## Tuning the volume per atom of ZrHfTi2Se8 (P3m1) by biaxial strain in the (0001) plane

For ZrHfTi2Se8 (P3m1), we look for the biaxial strain in the (0001) plane that gives a volume per atom of 23.9 Å³ within 0.1 Å³. The volume per atom is calculated with r2SCAN+D3(BJ), using VASP 6.6.1. For this question, the set of allowed settings is fixed: -1, 0, +1 and +2 %.

We start at -1 %. The result is 23.2 Å³.

The next run uses 0 % and gives 23.6 Å³. This choice follows from two facts: the value so far is too low, and stretching a crystal usually gives it more volume.

A linear estimate from the last two runs puts the target near +0.7 %. We use the closest available setting, +1 %. It gives 23.9 Å³.

This result is within the tolerance, and the search ends after three runs.